The target is a volume per atom of 5.73 Å³ for C (diamond), with a tolerance of 0.01 Å³. The strain along [001] under uniaxial stress is varied, and each setting is calculated with Tersoff in LAMMPS. Only the values 0, +1.5, +3 and +4.5 % can be sampled in the calculations.

The search begins at 0 %, which gives 5.67 Å³. The value is too low at this point. We moved to +3 %, since stretching a crystal usually gives it more volume. The new value is 5.81 Å³.

From a straight line through the last two points, the target lies at about +1.3 %. The run at +1.5 % gives 5.74 Å³. The target is reached at +1.5 %, where the value is 5.74 Å³. This took three runs.